**Picking one of the sheets that contain bromine by its electron affinity**

The task is to find which of 12 sheets that contain bromine has an electron affinity of 3.7 eV, within 0.1 eV. The electron affinity is calculated one candidate at a time with HSE06 in VASP. For the crystal structures, a relaxation with another method, PBE, was done first.

Earlier calculations give the band gap for every candidate, listed here:

| candidate | band gap (eV) |
|---|---|
| PbBr2 | 3.6 |
| CuAuBr2O4 | 1.6 |
| HfBrN | 3.2 |
| CdSnBr6 | 3.1 |
| Cu2ReBr6 | 1.9 |
| ZnCdBr4 | 4.5 |
| SrCdBr4 | 4.4 |
| NbIBrO | 2.0 |
| MgSnBr6 | 3.1 |
| BiBr3 | 3.8 |
| MnBr2 | 4.2 |
| GdLuBr6 | 5.4 |

A helpful pattern from earlier work on sheets that contain bromine is that those with a larger band gap mostly have a smaller electron affinity. We can use that to decide which candidate to try.

The search begins with Cu2ReBr6. Its electron affinity is 4.8 eV. Too high, so the next choice is a crystal whose band gap is larger. That is HfBrN, at 3.2 eV, and it comes out at 3.7 eV. This is close enough to the target of 3.7 eV, so the search ends here, after two runs.